**Target refractive index among crystals of three elements**

Target: a refractive index of 2.565 ± 0.030, sought among 10 crystals of three elements. Each candidate is a separate PBE calculation in Quantum ESPRESSO. Geometry relaxation was done separately with PBEsol, and the resulting structures were used as they stood. The candidates and their minimum direct gaps, as obtained in earlier calculations, are as follows:

| candidate | structure | minimum direct gap (eV) |
|---|---|---|
| ZnBe3O4 | I-42m | 4.5 |
| Ca3PCl3 | Pm-3m | 1.8 |
| K2SiF6 | Fm-3m | 7.6 |
| SrNb2O6 | P4/mmm | 2.2 |
| BaTiO3 | cubic perovskite | 2.0 |
| SrHfO3 | cubic perovskite | 4.1 |
| CaTiO3 | cubic perovskite | 2.4 |
| SrTiO3 | cubic perovskite | 2.2 |
| K2TiCl6 | Fm-3m | 2.1 |
| HfNF | half-Heusler | 4.3 |

Among crystals of three elements, a larger minimum direct gap has mostly gone with a lower refractive index in earlier results. The search used this as a guide.

Starting with ZnBe3O4, the calculated refractive index is 1.855. Too low. Moving to a smaller minimum direct gap, the search takes BaTiO3, at 2.0 eV, which returns 2.564. The search ends with this crystal, whose result is within the tolerance.